# Search among bromine-doped crystals for a target substitution energy

This section searches 16 bromine-doped crystals for a substitution energy of -0.5 eV, within 0.1 eV. Each candidate is calculated in turn with PET-OMat-S+D3(BJ) in UPET 0.3.1. The distance to the site's neighbours of each candidate is known from earlier calculations. The table lists these values.

```
candidate   crystal structure                      defect  mean distance to neighbours (Å)
Bi3SbTe6                  R3m  Br-doped, cell of 30 atoms                           3.0888
Ga4TeSeS2                P3m1  Br-doped, cell of 32 atoms                           2.6148
TiSnSeS3                 P3m1  Br-doped, cell of 24 atoms                           2.6987
ZrHf2Se4S2                 Cm  Br-doped, cell of 27 atoms                           2.7990
Zn2TeSe                    P2  Br-doped, cell of 24 atoms                           2.8270
Sb2S3                    C2/m  Br-doped, cell of 30 atoms                           2.9332
GaIn3Se4                 P3m1  Br-doped, cell of 32 atoms                           2.8115
Mo4TeSeS6                  Pm  Br-doped, cell of 24 atoms                           2.6089
HfSnSeS3                 P3m1  Br-doped, cell of 24 atoms                           2.7779
BiSbTeSe2                 R3m  Br-doped, cell of 35 atoms                           3.0384
HfSnSe3S                 P3m1  Br-doped, cell of 24 atoms                           2.8858
PtSnSe2S2                  Pm  Br-doped, cell of 24 atoms                           2.8217
WSeS                    P-6m2  Br-doped, cell of 24 atoms                           2.5832
WMo3Se7S                 P3m1  Br-doped, cell of 36 atoms                           2.5888
WMo2Se3S3                  Cm  Br-doped, cell of 27 atoms                           2.5903
SbSeI                    Pnma  Br-doped, cell of 24 atoms                           2.9704
```

For bromine-doped crystals, earlier results link distance to the site's neighbours and substitution energy. A higher value of one mostly comes with a lower value of the other. The choice of candidates follows this.

The search starts with Br-doped Sb2S3. The result is -0.1 eV. The value is above the target. The next candidate should have a larger distance to the site's neighbours. Br-doped Bi3SbTe6 has 3.0888 Å, and it gives -0.7 eV. A straight line through the last two results puts the target at a distance to the site's neighbours of about 3.0369 Å. Among the remaining candidates, Br-doped BiSbTeSe2 comes nearest, at 3.0384 Å. It gives -0.5 eV. The tolerance is met. The search ends after three runs.